For GaAl3N4 (P-43m), the pressure giving a density of 4.16 g/cm³, to within 0.02 g/cm³, was sought through a series of calculations with PBEsol in Quantum ESPRESSO 7.5. Calculations could be carried out only at 0, 5, 10 and 20 GPa.

Starting at 0 GPa, the calculation returned 4.00 g/cm³. 10 GPa was tried next and gave 4.19 g/cm³. It had been chosen because the value was too low and because pressure raises the density. The results at 0 GPa and 10 GPa fell on either side of the target, so 5 GPa, between them, was chosen next. The result was 4.10 g/cm³. 5 GPa and 10 GPa were neighbouring settings, and the target of 4.16 g/cm³ lay between their results, but neither result was within the tolerance. The closer one came from 10 GPa, with 4.19 g/cm³. A straight line between the two results reached 4.16 g/cm³ at about 8.3 GPa.